The aim is to find, among 13 crystals that contain tellurium, a crystal whose band gap is 0.366 eV to within 0.030 eV. Candidates are calculated one after another using PBE in Quantum ESPRESSO 7.5. The formation energy of each candidate is known from earlier calculations and is listed below.

| candidate | formation energy (eV/atom) |
|---|---|
| Cd5TeSe4 (I-4m2) | −0.5917 |
| ZnCd2Hg2Te5 (R3m) | −0.3180 |
| In2PTe (R-3m) | −0.1650 |
| CuSbTeSe (P3m1) | −0.0423 |
| Ba6SiTeN2 (P-6m2) | −0.6936 |
| Zn3CdTe4 (R3m) | −0.4582 |
| ZnPb4Te3S2 (Cm) | −0.3950 |
| AlCuTe2 (R-3m) | −0.1342 |
| MgTeO (R3) | −1.2084 |
| Ba6TeCN2 (P-6m2) | −0.2304 |
| MgCdTe2 (I-42d) | −0.6632 |
| Pb6Te2SeS3 (P2/m) | −0.4726 |
| TaNbTe8 (P422) | −0.2744 |

Earlier results for crystals that contain tellurium show that those with a higher formation energy mostly have a smaller band gap. This relation guides the choice of the next candidate.

The search starts with MgCdTe2, and the result is 1.442 eV.

Being too high, the last result points to a higher formation energy. CuSbTeSe, with −0.0423 eV/atom, is calculated next and gives 0.000 eV.

From the last two results, a straight line indicates a formation energy of roughly −0.1999 eV/atom. Ba6TeCN2, whose formation energy of −0.2304 eV/atom is nearest among those left, gives 0.000 eV.

The result is too low, so a crystal with a lower formation energy is taken next: Pb6Te2SeS3, with a formation energy of −0.4726 eV/atom. It gives 0.241 eV.

A straight line through the last two results puts the target at a formation energy of about −0.5982 eV/atom. Of the remaining candidates, Cd5TeSe4 comes closest (−0.5917 eV/atom), and it gives 0.361 eV.

This is the crystal that was sought, and the search ends here.